**Picking a crystal by its maximum atomic spin moment: a look at crystals that contain iron**

Here the goal is a maximum atomic spin moment of 0.774 μB, to within 0.100 μB, and the candidates are 10 crystals that contain iron. Using LDA in VASP 6.6.1, we calculate them one at a time. The atomic positions and cell shapes come from an earlier relaxation with r2SCAN.

Previous calculations provide a starting point: the density of states near the Fermi level of each candidate, shown here.

```
candidate	DOS within 0.2 eV of the Fermi level (states/eV per atom)
TaFeO4 (Cmmm)	0.5
FeCo3Ge (Cmcm)	1.1
MnFeNi3Pd3 (Pmmm)	0.8
Fe7Ni2 (P-31m)	1.2
FeHO2 (Pmn2_1)	1.0
GaFe (CsCl type)	1.3
Ti2FeCoSb2 (R3m)	1.1
FeCo2Pd (I4/mmm)	1.1
Ba2Fe2Se2OF2 (I4/mmm)	0.5
Sc2Zn4FeGe2 (I4/mmm)	0.5
```

Previous results give us a rule of thumb for crystals that contain iron. When their density of states near the Fermi level is higher, their maximum atomic spin moment is mostly smaller, and this guides the choice.

TaFeO4 goes first, and its maximum atomic spin moment comes out at 3.830 μB.

The result is above the target, so we turn to a crystal with a higher density of states near the Fermi level, namely Fe7Ni2 (1.2 states/eV per atom), which gives 2.453 μB.

The value lies above the target. A crystal with a higher density of states near the Fermi level should help, so GaFe (1.3 states/eV per atom) is next, giving 0.734 μB.

So this is the crystal we set out to find, and it took three runs to get there.